This entry records a search for the strain along [001] under uniaxial stress that brings the density of KLaRu2O6 (P4/mmm) to 6.234 g/cm³, with a tolerance of 0.005 g/cm³. Each run uses SevenNet-0 in SevenNet. Results can only be obtained for -2.4, -1.2, 0, +1.2 and +2.4 %.

A first run at 0 % yields 6.284 g/cm³.

At this stage the result is too high. It is known that stretching a crystal usually lowers its density, so the search moved to +1.2 %, which gave 6.258 g/cm³.

A straight line through the last two runs reaches the target at about +2.3 %. The nearest available setting is +2.4 %, which gives 6.231 g/cm³.

This meets the target within the tolerance, so the search is complete after three runs.